We sought, among 12 crystals of space group P31m, a crystal with a formation energy of −0.459 eV/atom, within 0.070 eV/atom. The formation energy was calculated for one candidate at a time with PBE in ABINIT 10.8.3.

The following table lists, for each candidate, the volume per atom established in earlier calculations.

```
candidate    volume per atom (Å³)
Al6P5N                       18.7
Li3AlGa2O6                   10.9
Sc5AlN6                      13.0
AlIn5N6                      15.0
Al3Ga2InN6                   11.9
Al3Ga2InAs6                  24.5
Al6PN5                       11.9
Li3Al2GaO6                   10.6
Al3Ga2InP6                   21.7
AlB5N6                        6.6
Al2GaB3P3N3                  11.8
Al5InN6                      11.4
```

For crystals of space group P31m, earlier calculations indicate that the formation energy is mostly higher where the volume per atom is larger. This relation informed the order in which candidates were examined. Starting with Li3Al2GaO6, the calculated formation energy is −2.245 eV/atom. Since the result is too low, a candidate with a larger volume per atom was selected, namely Al3Ga2InAs6 (24.5 Å³), which gives −0.388 eV/atom. Since the result is too high, a candidate with a smaller volume per atom was selected, namely Al3Ga2InP6 (21.7 Å³), which gives −0.489 eV/atom. The target of −0.459 eV/atom is met by Al3Ga2InP6, at −0.489 eV/atom, after three runs in total.